At which biaxial strain in the (010) plane would the mean nearest-neighbour distance of Ba4P2ClF (C2/m) come to 3.1380 Å, within 0.0005 Å? We answered this with PBEsol runs in VASP. The search was limited to the settings for which runs were possible, namely -0.5, 0, +0.5 and +1 %.

Starting at 0 %, we obtained 3.1368 Å. The result so far was too low. It is known that stretching a crystal usually moves its atoms apart, so +0.5 % was chosen next and gave 3.1394 Å. No available setting reached the target of 3.1380 Å within the tolerance. It lay between the results for the neighbouring settings 0 % and +0.5 %, of which 0 % was closer at 3.1368 Å. Drawing a straight line between the two gave about +0.23 %.